How the biaxial strain in the (0001) plane can be chosen to give MgZnO2 (P3m1) a required volume per atom

Here the aim is to adjust the biaxial strain in the (0001) plane until the volume per atom of MgZnO2 (P3m1) comes within 0.01 Å³ of 11.69 Å³. Each run is a calculation with PBEsol in VASP 6.6.1. Only the settings -2.25, -1.5, -0.75 and 0 % are available for the calculations.

Our starting point is -0.75 %, which gives 11.78 Å³. The current value is too high. From physics we expect the following: stretching a crystal usually gives it more volume. Following this, we continue with -1.5 % and obtain 11.69 Å³. The result meets the target of 11.69 Å³ within the tolerance, and no further runs are needed.